### Looking through single layers for a set electron affinity

Among 11 single layers, we look for an electron affinity of 2.1 eV, within 0.1 eV. Calculations with PBE+D3 in SIESTA handle one candidate at a time. Earlier calculations already give the band gap of each candidate. The table below lists them.

| candidate | band gap (eV) |
|---|---|
| MgCdI4 | 2.4 |
| Sb2Te3 | 0.8 |
| BiBr3 | 3.0 |
| MgCdCl4 | 4.3 |
| Sb2S3 | 0.8 |
| MgBr2 | 5.1 |
| MgCl2 | 6.3 |
| Sb2Se3 | 0.8 |
| Bi2Te2Se | 1.0 |
| InBr3 | 2.8 |
| Al3BN4 | 3.1 |

Past calculations on single layers point to a trend. A larger band gap mostly comes with a smaller electron affinity. This guides the choice of candidates.

First up is Sb2S3, with a result of 5.1 eV.

This is above the target. A candidate with a larger band gap should help, and MgCl2 has one, at 6.3 eV. Its result is 2.0 eV.

This crystal matches 2.1 eV closely enough. The search is over.